The aim is to find, among 10 crystals of space group P-3m1, one whose band gap equals 3.82 eV within 0.10 eV. Candidates are calculated one at a time with HSE06+D3(BJ), using VASP. Prior to these calculations, the structures were relaxed with r2SCAN+D3(BJ). The table below gives the known mean atomic mass for every candidate.

\begin{tabular}{lr}
\hline
candidate & mean atomic mass (u) \\
\hline
BTe & 69 \\
BS & 21 \\
In2Se3 & 93 \\
VSn3Se8 & 87 \\
ZrSn3Se8 & 90 \\
GeSn3Se8 & 88 \\
TaSnSe4 & 103 \\
BeSe & 44 \\
BSe & 45 \\
V3SnSe8 & 75 \\
\hline
\end{tabular}

The choice of candidates follows a trend from earlier results for crystals of space group P-3m1: a higher mean atomic mass mostly comes with a smaller band gap.

ZrSn3Se8 is calculated first and gives a band gap of 0.80 eV. This is below the target, so a crystal with a lower mean atomic mass is next: BeSe, with 44 u. It gives 3.80 eV. This crystal is therefore the one sought, found after two runs.